For HfN (rock salt), the share of N replaced by C giving a volume per atom of 11.596 Å³, to within 0.040 Å³, was sought through a series of calculations with PET-OMAD-S in UPET. The available settings were limited to 0, 25, 50, 75 and 100 %, and no runs were made at other values.

The run at 75 % came first and gave 12.013 Å³.

The result exceeded the target, but one run alone did not indicate the direction. A second run at 100 % gave 12.249 Å³.

A linear estimate from the last two runs gave about 31 %, and the calculation was therefore made at 25 %, the nearest setting, yielding 11.569 Å³.

The target of 11.596 Å³ was thereby met within the tolerance, and the search ended after three runs.